Among 13 crystals that contain zirconium, one with a formation energy of -1.76 eV/atom, within 0.09 eV/atom, is sought. Calculations use PBEsol in the unnamed code, for one candidate at a time. Earlier calculations provide the mean nearest-neighbour distance for each candidate, as listed in the table.

| candidate | mean nearest-neighbour distance (Å) |
|---|---|
| ZrRuPb2O6 (Amm2) | 2.08 |
| ZrGePb2O6 (Amm2) | 1.99 |
| ZrHfTi3MoN6 (Cm) | 2.11 |
| Zr2Hf4TiIrSi8 (Pm) | 2.54 |
| ZrTiGe2 (P-6m2) | 2.75 |
| Sr3ZrRhO7 (I4mm) | 2.13 |
| Sr2ZrTiO6 (P4/mcc) | 2.10 |
| Zr2Hf2TiS10 (R-3m) | 2.51 |
| ZrTi2TaN4 (P4mm) | 2.10 |
| Zr2SiGe (Pmn2_1) | 2.63 |
| BaSrZrSnO6 (P4_2/m) | 2.19 |
| ZrTi2NbSi8 (Cm) | 2.51 |
| ZrAlInNi2 (Cmmm) | 2.57 |

The choice follows a trend seen in earlier results for crystals that contain zirconium. Those with a larger mean nearest-neighbour distance mostly have a higher formation energy.

1. First comes ZrHfTi3MoN6. Its result is -1.64 eV/atom.
2. The value exceeds the target. A smaller mean nearest-neighbour distance is called for. ZrRuPb2O6 has 2.08 Å and gives -1.73 eV/atom.

This is the crystal that was sought.